The ionisation energy as a selection criterion for films with (11-20) faces

Which of 9 films with (11-20) faces has an ionisation energy of 6.013 eV, within 0.100 eV? The ionisation energy is calculated for one candidate at a time with PBEsol in CP2K. All calculations start from structures that were relaxed earlier with LDA. Earlier calculations give the band gap for every candidate, as the following table shows.

```
candidate          crystal structure   film  band gap (eV)
Al3GaAsP3(11-20)                 R3m  5.8 Å          0.273
Al2Ga2As3P(11-20)                R3m  9.8 Å          0.673
AlGa4P5(11-20)                   R3m  7.6 Å          1.108
InGaZnO4(11-20)                  R3m  8.2 Å          1.407
Pb3TeSeS(11-20)                 P3m1  6.4 Å          0.373
Sr2CaF6(11-20)                 P-3m1  3.9 Å          6.122
LiNbO3(11-20)                    R3c  5.1 Å          3.565
InBP2(11-20)                     R3m  5.4 Å          0.220
YScAlN3(11-20)                  P3m1  6.3 Å          1.303
```

In earlier results for films with (11-20) faces, those with a larger band gap mostly also had a higher ionisation energy. This trend is used to decide which candidate to try next.

Sr2CaF6(11-20) is calculated first, and its ionisation energy is 7.052 eV.

The result lies above the target, which points to a smaller band gap. The next candidate is LiNbO3(11-20), with 3.565 eV, and it gives 6.812 eV.

The value is too high, so the search turns to a smaller band gap: InGaZnO4(11-20), at 1.407 eV, gives 6.036 eV.

With this the search is complete. This crystal meets the target of 6.013 eV within the tolerance.